# Search for the pressure that sets the density of Al2PN (P3m1)

At what pressure does the density of Al2PN (P3m1) reach 3.04 g/cm³, within 0.02 g/cm³? Calculations with PBEsol in ABINIT are used to answer this. The available settings are limited to 0, 5, 10, 15 and 20 GPa.

We start at 10 GPa, which gives 2.95 g/cm³.

Given that pressure raises the density and that the present value is too low, the next run uses 15 GPa. Its result is 3.04 g/cm³. This run is within the tolerance, and the search concludes after two runs.